# Searching among crystals that contain zirconium for a given shear modulus

The goal is a crystal with a shear modulus of 101.0 GPa, within 4.0 GPa, from among 12 crystals that contain zirconium. Each candidate is computed separately using GFN1-xTB in tblite. The volume per atom of each candidate is known from earlier calculations and is listed below.

| candidate | structure | volume per atom (Å³) |
|---|---|---|
| ZrSi5N8 | F-43m | 9.6 |
| Zr2Se3S | P2_1 | 22.4 |
| ZrTi7N8 | C2/m | 9.2 |
| ZrSi5N8 | I-4 | 11.0 |
| ZrW3Se8 | P-6m2 | 20.1 |
| ZrWSe3S | P3m1 | 20.8 |
| Zr4CuAuSe8 | F-43m | 23.7 |
| ZrTi4N5 | R-3m | 9.3 |
| ZrWSe4 | P-6m2 | 21.3 |
| ZrSe2 | Pa-3 | 23.4 |
| ZrSi4GeN8 | C2/m | 9.6 |
| ZrS2 | fluorite | 20.4 |

Earlier results for crystals that contain zirconium show that those with a larger volume per atom mostly have a lower shear modulus. This guides the choice. The calculation for ZrTi7N8, the first candidate, yields 112.0 GPa. The result exceeds the target. The next candidate should have a larger volume per atom, and ZrSi5N8 (I-4), at 11.0 Å³, is chosen. It yields 59.3 GPa. This is too low, so a crystal with a smaller volume per atom is next: ZrTi4N5, with 9.3 Å³. It gives 119.9 GPa. Since the value is too high, the search moves to a larger volume per atom. ZrSi5N8 (F-43m), with 9.6 Å³, gives 98.9 GPa. This is the crystal sought. The search ends after four runs.